The question addressed here was at which pressure the volume per atom of Mg2Zn3O5 (R3m) would equal 11.60 Å³ to within 0.02 Å³. It was answered with PBEsol calculations in VASP 6.6.1. The grid of settings comprised 0, 1.5, 3 and 4.5 GPa only.

Starting at 0 GPa, we obtained 11.86 Å³.

The run so far had given a value that was too high. The next setting, 1.5 GPa, was taken on the side indicated because pressure lowers the volume per atom. It yielded 11.73 Å³.

From the last two points, a linear estimate put the target at roughly 3.0 GPa. The closest setting, 3 GPa, was used next and gave 11.61 Å³.

The value was within the tolerance, and the search was complete after three runs.